Calculations with PET-MAD-S 1.6 in UPET determine at which biaxial strain in the (001) plane the density of Sc3RuC4 (Immm) reaches 5.158 g/cm³, to within 0.020 g/cm³. The accessible settings are limited to -3, -2, -1 and 0 %.

The search starts at −1 %, which gives 5.195 g/cm³.

It is known that stretching a crystal usually lowers its density. The value so far is too high, so the search continues with 0 %, which yields 5.120 g/cm³.

The settings −1 % and 0 % are neighbours, and the target of 5.158 g/cm³ falls between their results. Neither is within tolerance. The best available is −1 %, with 5.195 g/cm³. Interpolation between the two suggests about −0.5 %.